**Locating a required effective hole mass among crystals of three elements**

Aim: to find which of 8 crystals of three elements has an effective hole mass of 0.318 mₑ, within 0.050 mₑ. The effective hole mass is calculated with revPBE+D3(BJ) in CP2K 2026.2, one candidate at a time. Geometries were taken from a prior relaxation with PBEsol. The candidates and their minimum direct gap, as obtained in earlier calculations, are set out below.

| candidate | minimum direct gap (eV) |
|---|---|
| Al4Sb3As (P-43m) | 1.006 |
| Lu2MgO4 (I4/mmm) | 3.580 |
| Al3Sb2P (I-4m2) | 0.917 |
| Lu2ZnO4 (I4/mmm) | 2.971 |
| Al5SbAs4 (R3m) | 0.791 |
| Ge3SnO8 (Cmmm) | 1.047 |
| Li4HN (I4_1/a) | 2.566 |
| LaLuO3 (R-3c) | 4.022 |

Earlier results for crystals of three elements show that those with a larger minimum direct gap mostly have a larger effective hole mass. This guides the choice of candidates.

The search starts with Lu2MgO4, which gives 1.327 mₑ. Too high. Moving to a smaller minimum direct gap, the search takes Li4HN, whose minimum direct gap is 2.566 eV, and obtains 2.545 mₑ. The result for Li4HN moved away from the target, contrary to the working rule, so the minimum direct gap is not all that counts. The search continues. Since the value lies above the target, Al5SbAs4 is chosen for its smaller minimum direct gap of 0.791 eV. Its result is 0.287 mₑ. The crystal sought has thus been found, and the search is complete.